Selecting one of the crystals that contain selenium by its mean nearest-neighbour distance

Target: a mean nearest-neighbour distance of 2.48 Å, within 0.02 Å, among 8 crystals that contain selenium. Method: PBEsol in VASP 6.6.1, one candidate per run. Known values of the mean atomic mass for the candidates are as follows.

```
candidate	mean atomic mass (u)
CdPb3Te2Se2 (R-3m)	143.39
Mg2SeS (P3m1)	39.91
Ge2Bi2Se5 (Cm)	106.45
CuAsSe2 (I-42d)	74.10
Sn2Pb2TeSe3 (P4/mmm)	127.04
AlInAg2Se4 (I-42m)	84.18
Mg3ZnSe2S2 (Cmmm)	45.04
Sn2SeS (Pmm2)	87.11
```

Earlier results for crystals that contain selenium show that those with a higher mean atomic mass mostly have a larger mean nearest-neighbour distance. This guides the choice of the next candidate.

CuAsSe2 is calculated first, and its mean nearest-neighbour distance is 2.44 Å.

Since the value is too low, the next crystal should have a higher mean atomic mass. The choice is AlInAg2Se4, at 84.18 u, and it yields 2.49 Å.

With this the search is complete. This crystal meets the target of 2.48 Å within the tolerance.